Aim: find the pressure at which Rb4CuPBr3 (P-6m2) has a mean nearest-neighbour distance of 3.12 Å, within 0.01 Å, using MACE-MPA-0 in MACE. Runs are possible only at 0, 0.5, 1 and 2 GPa.

The first run, at 0 GPa, gives 3.15 Å. The current result is too high. This points to 0.5 GPa, because pressure usually brings the atoms closer together, and the run at 0.5 GPa gives 3.12 Å. With this result inside the tolerance, the search is complete.